This search determines the pressure that gives Sn2AsI (R-3m) a volume per atom of 25.9 Å³ within 0.1 Å³. Each run is an LDA calculation in GPAW 26.7.0. No runs can be made at settings other than 0, 1.5, 3 and 6 GPa.

The first run, at 0 GPa, gives 28.7 Å³. The value so far is too high. Since pressure lowers the volume per atom, the next setting is 3 GPa, which gives 27.1 Å³. The last two runs define a straight line that meets the target at about 5.3 GPa. Running at the nearest available setting, 6 GPa, gives 25.9 Å³. This meets the target within the tolerance. The search ends after three runs.